Which of the crystals that contain lutetium has the density of states near the Fermi level we want

Which of these 10 crystals that contain lutetium has a density of states near the Fermi level of 0.284 states/eV per atom, within 0.020 states/eV per atom? We find out by calculating density of states near the Fermi level for one candidate after another with PBE in CP2K. The atomic positions and cells were relaxed with PBEsol first. Here's the mean atomic mass of each candidate, which we already know:

```
candidate          mean atomic mass (u)
LuYMgGe2 (Cmmm)                   86.69
LuZrHf2 (P-6m2)                  155.79
Lu2Al2SiGe (Imm2)                 84.10
LaLuMgGe2 (Cmmm)                  96.69
LuCrAsS (P4/nmm)                  83.49
LuCu2Si2 (I4/mmm)                 71.65
LuOs2Si2 (I4/mmm)                122.32
LuNi2B2C (I4/mmm)                 54.33
Lu2BiP (R-3m)                    147.47
LuInCu2 (Heusler)                104.22
```

Here's a helpful pattern: among crystals that contain lutetium, the mean atomic mass and the density of states near the Fermi level tend to rise together. A higher mean atomic mass mostly means a higher density of states near the Fermi level.

We begin with LuOs2Si2 and get a density of states near the Fermi level of 0.583 states/eV per atom.

Too high. Next is LuCrAsS, whose mean atomic mass is lower at 83.49 u, and it gives 0.245 states/eV per atom.

A straight line through the last two results puts the target at a mean atomic mass of about 87.97 u. The closest remaining candidate is LuYMgGe2, at 86.69 u, and it gives 0.268 states/eV per atom.

That's within the tolerance of the target, so we have found our crystal.